## Pressure required for a target density in MgZn2O3 (P3m1)

This record addresses the following question: at which pressure does the density of MgZn2O3 (P3m1) reach 4.885 g/cm³, within 0.009 g/cm³? The answer is determined by calculations with rigid-ion Morse in LAMMPS. Results exist for the settings 0, 2, 4 and 6 GPa only. Intermediate settings were not computed.

A first calculation at 0 GPa gives 4.761 g/cm³. As pressure raises the density, and the value obtained so far was too low, the search continued with 2 GPa. The result was 4.827 g/cm³. A linear estimate from the last two results places the target near 3.8 GPa. The closest setting, 4 GPa, gives 4.889 g/cm³. The search therefore ends, having required three runs in total.